# Searching among bromine-doped crystals that contain sulfur for a target substitution energy

Using SevenNet-l3i5+D3(BJ) in SevenNet, we compute the substitution energy of 8 bromine-doped crystals that contain sulfur one by one until a candidate reaches 0.197 eV within 0.030 eV. For each candidate, the distance to the site's neighbours is known from earlier calculations, as the following table shows.

| candidate | crystal structure | defect | mean distance to neighbours (Å) |
|---|---|---|---|
| Sb2Te2S | R3m | Br-doped, cell of 35 atoms | 3.0731 |
| Zr2Hf3Se7S3 | P3m1 | Br-doped, cell of 45 atoms | 2.8170 |
| Hf2Se3S | P3m1 | Br-doped, cell of 24 atoms | 2.7797 |
| Al4TeSe2S | P3m1 | Br-doped, cell of 32 atoms | 2.5930 |
| W3MoS8 | Pmm2 | Br-doped, cell of 24 atoms | 2.5875 |
| WSeS | P-6m2 | Br-doped, cell of 48 atoms | 2.5828 |
| Sn2SeS3 | R-3m | Br-doped, cell of 24 atoms | 2.8899 |
| Ga8Se5S3 | Cm | Br-doped, cell of 32 atoms | 2.6526 |

The choice of candidates follows a trend seen in earlier results for bromine-doped crystals that contain sulfur. In these, a larger distance to the site's neighbours usually comes with a lower substitution energy.

The search begins with Br-doped W3MoS8, which yields 0.843 eV. To bring the value down, we move to Br-doped Zr2Hf3Se7S3, which has a larger distance to the site's neighbours (2.8170 Å). Its result is -0.015 eV. From a straight line through the two most recent results, the target corresponds to a distance to the site's neighbours of about 2.7603 Å. The closest remaining crystal is Br-doped Hf2Se3S (2.7797 Å), with a result of 0.096 eV. The value falls short of the target. We therefore choose Br-doped Ga8Se5S3, whose distance to the site's neighbours is smaller at 2.6526 Å, and obtain 0.191 eV. This crystal is therefore the one we look for, and the search ends.